For AlBN2 (Cm), the biaxial strain in the (001) plane is sought at which the strain normal to the plane equals 0.23 % within 0.03 %. All runs use rev-vdW-DF2 in Quantum ESPRESSO 7.5. Calculations are available only at the following settings: -1, -0.5, +0.5 and +1 %.

A first calculation at −1 % returns 0.30 %. Given that a crystal that is stretched in a plane usually gets thinner across it, and that the present result is too high, the search continues with +0.5 %. The value there is −0.15 %.

The target now lies between the results at −1 % and +0.5 %, so the next run is at −0.5 %, between them. It gives 0.15 %. Settings −1 % and −0.5 % sit next to each other, and their results enclose 0.23 % without either falling within the tolerance. Closest is −1 %, giving 0.30 %. A linear estimate puts the target at about −0.77 %.